### Choosing the biaxial strain in the (001) plane that gives Sr2HfTiO6 (Amm2) a target band gap

We want the biaxial strain in the (001) plane that brings the band gap of Sr2HfTiO6 (Amm2) to 2.99 eV, with a tolerance of 0.01 eV. To find it, we run calculations with r2SCAN in VASP at several settings. For this exercise, a calculation can be done at -0.75, 0, +0.75 and +1.5 %, but not in between or beyond these values.

Our first try is at 0 %, and it comes out at 2.94 eV. Since the result is too low and one point says nothing about the trend, we also try +1.5 %. This gives 2.85 eV. Using a linear estimate through the last two points gives about -0.83 %. The nearest setting is -0.75 %, and there the value is 2.99 eV. That is within the tolerance of the target, so no further runs are needed.